## On the share of Zr replaced by Sn at which ZrO2 (P4_2/nmc) attains a set volume per atom

Target: a volume per atom of 10.78 Å³ for ZrO2 (P4_2/nmc), within 0.02 Å³, reached by adjusting the share of Zr replaced by Sn. Each run is an LDA calculation in CP2K 2026.2. Only the settings 0, 25, 50, 75 and 100 % can be used for runs.

A first run at 50 % gives 11.07 Å³. This is too high. With one run, the direction is not yet known, so a second run is made at 0 %, giving 10.77 Å³. With this, the target of 10.78 Å³ is matched within the tolerance. The search ends here.